The target is a band gap of 1.94 eV for GeSnO4 (Cmmm), with a tolerance of 0.07 eV. The setting varied is the share of Ge replaced by Si. Each run uses PBEsol in the unnamed code. The set of possible settings was limited to 0, 25, 50, 75 and 100 %.

The first run, at 75 %, gives 1.75 eV. The target is higher than this. A second point at 100 % is taken to find the direction. It returns 2.11 eV. Neither 75 % nor 100 % gives a result within the tolerance. Their results lie on opposite sides of the target of 1.94 eV. The closest value is 2.11 eV, from 100 %. Linear interpolation between them gives approximately 88 %.